## Adjusting the biaxial strain in the (0001) plane to set the volume per atom of LaYSc2O6 (P-3m1)

This section describes a search: at which biaxial strain in the (0001) plane does the volume per atom of LaYSc2O6 (P-3m1) come to 14.325 Å³, within 0.010 Å³? The calculations were done with MACE-MPA-0, using MACE 0.3.16. We can run the calculation at -1.5, -1, -0.5 and 0 %, and at no other setting.

A first run at 0 % yields 14.538 Å³. The result so far is too high, and stretching a crystal usually gives it more volume. On that basis the search continues with -0.5 %, which returns 14.468 Å³. A linear estimate from the last two runs puts the target near -1.52 %. We run at -1.5 %, the closest setting available, and get 14.328 Å³. The result lies within the tolerance, which completes the search after three runs.